We sought the biaxial strain in the (010) plane at which the density of Fe3Co5 (Pmm2) reaches 9.444 g/cm³, within 0.040 g/cm³, using PET-OMat-S calculations in UPET 0.3.1. Runs are available at -1.6, -0.8, 0, +0.8 and +1.6 % and at no other settings.

The initial setting of +1.6 % results in 8.998 g/cm³. The current value is too low. As stretching a crystal usually lowers its density, the appropriate next setting is +0.8 %, and this yields 9.454 g/cm³.

As this falls within the tolerance, the search stops, having taken two runs in total. Exactly 9.444 g/cm³ would be expected near +0.818 %, as estimated by interpolation between the runs.